### Which of the crystals of three elements has the wanted minimum direct gap

Goal: which of 11 crystals of three elements has a minimum direct gap of 2.350 eV, within 0.080 eV? Minimum direct gap calculated one candidate at a time, with mBJ in VASP 6.6.1. Before these runs, all structures were relaxed with PBE+D3(BJ).

Mean atomic mass is already known for every candidate. Listed below.

| candidate | structure | mean atomic mass (u) |
|---|---|---|
| MgSnO2 | P4mm | 44 |
| As2Te2Se | R3m | 97 |
| ZnSnO2 | Imma | 54 |
| AuBiCl4 | C2/m | 91 |
| ZnSnO2 | P4mm | 54 |
| Sn2Se3S | P3m1 | 84 |
| Al2TeSe | R3m | 65 |
| GeSiC2 | P-6m2 | 31 |
| Ge2CO2 | I-4m2 | 38 |
| Ag5I2F3 | Immm | 85 |
| Ga2SeS | P6_3mc | 63 |

Earlier results on crystals of three elements: as the mean atomic mass rises, the minimum direct gap mostly falls. A higher mean atomic mass usually means a smaller minimum direct gap. This guides which candidate to try.

1. Started with Ag5I2F3. Got 1.803 eV.
2. Too low a result points to a lower mean atomic mass, and Al2TeSe, at 65 u, is calculated next, yielding 2.145 eV.
3. This is below the target, so a crystal with a lower mean atomic mass is next: Ga2SeS, with 63 u. It gives 2.255 eV.
4. Under target, so lower mean atomic mass next. Candidate ZnSnO2 (Imma), mean atomic mass 54 u. Result: 2.357 eV.

This is the crystal we were looking for. The search ends.